Using SevenNet-l3i5 in SevenNet, we calculate the mean nearest-neighbour distance of Sn3N4 (P31c) at several values of the strain along [1-100] under uniaxial stress until it reaches 2.049 Å, within 0.001 Å. Here the available settings are -2.4, -1.2, 0, +1.2 and +2.4 %, and results exist for no others.

A first calculation at 0 % yields 2.053 Å. As the value we have is too high, we use the fact that stretching a crystal usually moves its atoms apart to decide where to go next. This points to −2.4 %, for which the calculation gives 2.049 Å. This meets the target of 2.049 Å within the tolerance, which ends the search.